## Which thickness of a film with (010) faces gives Ta2NbCN2 (Amm2) the wanted mean nearest-neighbour distance

The task is to find the thickness of a film with (010) faces at which Ta2NbCN2 (Amm2) has a mean nearest-neighbour distance of 2.058 Å, to within 0.003 Å. The calculations use PBE in VASP. The choice of settings is limited to 4.6, 9.2, 13.8 and 18.5 Å.

Starting at 4.6 Å gives 2.011 Å. The first result, taken at an end of the range, was too low. This leaves only one direction open. Running with 9.2 Å gives 2.058 Å. The deviation from the target of 2.058 Å is within the tolerance, so no further runs are needed.